### Finding the biaxial strain in the (110) plane that gives K2NaAlF6 (Fm-3m) a chosen volume per atom

Runs with PBE+D3 in GPAW 26.7.0 are used to find the biaxial strain in the (110) plane that brings the volume per atom of K2NaAlF6 (Fm-3m) to 14.462 Å³, within 0.030 Å³. Calculations are available only at 0, +1, +2 and +3 %.

A first run at 0 % yields 13.911 Å³. So far the result is too low, and stretching a crystal usually gives it more volume. The search therefore continues with +2 %, giving 14.291 Å³. By a straight line through the last two points the target lies at about +2.9 %. The run at +3 %, nearest to it, gives 14.483 Å³. That is close enough to 14.462 Å³. The search needed three runs in all.